This page tracks a search through 12 crystals of four elements for an effective electron mass of 0.171 mₑ within 0.020 mₑ, with each candidate calculated separately in VASP at the r2SCAN+rVV10 level.

Below is the band gap of every candidate as obtained in earlier calculations.

```
candidate    structure  band gap (eV)
KNaTa2O6          Amm2           2.68
ZrTiI2N2          Pmm2           0.77
Rb2Al2Sb2O7      P-3m1           3.85
SrZr2PbO6       P4/mmm           3.56
GeSn2Se3S3          Cm           0.79
Mo2TeSeS2         P3m1           0.58
SnPbSeS           Amm2           0.80
GeSb2Te2Se2        R3m           0.60
AlGaTeS2          Imm2           2.33
GeBi2Sb2Se7       P3m1           0.40
W2Mo2Se7S         P3m1           0.61
Pb4TeSe2S           Pm           0.52
```

To pick candidates, we rely on what earlier results for crystals of four elements show: those with a larger band gap mostly also have a larger effective electron mass. A first calculation for GeSn2Se3S3 gives an effective electron mass of 0.377 mₑ. That is too high, so a crystal with a smaller band gap is next: GeBi2Sb2Se7, whose band gap is 0.40 eV. It gives 0.160 mₑ. This crystal therefore fulfils the search, which ends after two runs.